Which pressure brings the mean nearest-neighbour distance of GaB5P3N3 (P3m1) to 1.736 Å, within 0.001 Å? Calculations with r2SCAN+D3(BJ), done in VASP, settle this. Runs are possible only at 0, 1.5, 3 and 4.5 GPa.

The search starts at 0 GPa. The result is 1.738 Å. The value so far is too high. Since pressure usually brings the atoms closer together, the next setting is 3 GPa. It gives 1.732 Å. A straight line through the last two runs reaches the target at about 1.0 GPa. The nearest available setting is 1.5 GPa. It gives 1.735 Å. This matches 1.736 Å within the tolerance. The search stops after three runs.

Below is the full list of runs, in the order they were carried out.

```
pressure (GPa)  mean nearest-neighbour distance (Å)
0                                             1.738
3                                             1.732
1.5                                           1.735
```